Among 9 crystals of four elements, the task is to find a crystal whose band gap is 4.13 eV to within 0.20 eV. The band gap is calculated with SCAN, in VASP, candidate by candidate. All structures were relaxed with PBEsol before these calculations. Each candidate's mean atomic mass is known in advance:

```
candidate	mean atomic mass (u)
In2CuPS2 (I-4m2)	64.71
SrCaZr2O6 (P4/mmm)	40.61
InB2AsN2 (Cm)	39.90
LaMg2TaO6 (C2/m)	46.45
GaIn3Sb3As (Pmm2)	106.80
SrCaW2O8 (I-4)	51.95
RbAu3PI (P3m1)	139.04
Zr4Al2CN (P-3m1)	55.61
ScAl2InO6 (R3)	30.97
```

Among crystals of four elements, a higher mean atomic mass has mostly gone with a smaller band gap in earlier results. The choice follows this. The search starts with Zr4Al2CN, which gives 0.00 eV. Below target. Next is ScAl2InO6, whose mean atomic mass is lower, at 30.97 u. It returns 4.08 eV. The result is close enough to the target, and the search among crystals stops here.